The aim is to find the biaxial strain in the (001) plane that gives Co2AuBiO4 (C2/m) a density of 10.58 g/cm³, within 0.02 g/cm³. This is worked out with a series of calculations using PBEsol in VASP. Runs are possible at -3, -2, -1 and 0 %, and at no other settings.

To begin with, a run at 0 % gives 10.20 g/cm³. Physics gives a clear hint here, since stretching a crystal usually lowers its density. As the value so far is too low, the next step is -2 %, which yields 10.45 g/cm³. A linear estimate from the last two runs points to about -3.0 %. The nearest setting we can use is -3 %, and it gives 10.57 g/cm³. That is close enough, and the search ends.